# Selecting from crystals of space group R3m by density

This section searches 15 crystals of space group R3m for one with a density of 3.037 g/cm³, within 0.300 g/cm³, calculating one candidate at a time with SevenNet-l3i5 in SevenNet 0.13.0.

Known values of mean atomic mass for all candidates:

<table>
<tr><th>candidate</th><th>mean atomic mass (u)</th></tr>
<tr><td>PbZrO3</td><td>69.28</td></tr>
<tr><td>Si3Sn</td><td>50.74</td></tr>
<tr><td>AlCdBiTe</td><td>118.99</td></tr>
<tr><td>Al5As2P3</td><td>37.77</td></tr>
<tr><td>SrCa3Al6O13</td><td>25.12</td></tr>
<tr><td>AlIn4As5</td><td>86.09</td></tr>
<tr><td>B5SbAs4</td><td>47.55</td></tr>
<tr><td>NiCu2Ag3Bi2</td><td>115.92</td></tr>
<tr><td>HfNbCN</td><td>74.35</td></tr>
<tr><td>Si4Ge</td><td>36.99</td></tr>
<tr><td>HfSiC2</td><td>57.65</td></tr>
<tr><td>SnPb3</td><td>185.08</td></tr>
<tr><td>AlAgAu</td><td>110.61</td></tr>
<tr><td>TiMoCN</td><td>42.46</td></tr>
<tr><td>ScInCd3O6</td><td>53.91</td></tr>
</table>

Since earlier results for crystals of space group R3m show a higher density mostly where the mean atomic mass is higher, the candidates are chosen with this in mind.

A first calculation, for AlIn4As5, yields a density of 5.031 g/cm³. The next candidate, ScInCd3O6, has a lower mean atomic mass (53.91 u), as the last result was too high. It gives 5.876 g/cm³. For ScInCd3O6, the value moved the wrong way despite the mean atomic mass, which shows that the mean atomic mass does not decide everything. The search continues from here. The next candidate, SrCa3Al6O13, has a lower mean atomic mass (25.12 u), as the last result was too high. It gives 2.682 g/cm³. According to a straight line through the last two results, the target corresponds to a mean atomic mass near 28.32 u. Si4Ge, whose mean atomic mass of 36.99 u is closest among those left, yields 2.921 g/cm³. The target of 3.037 g/cm³ is met within the tolerance by this crystal, and no further candidates are needed.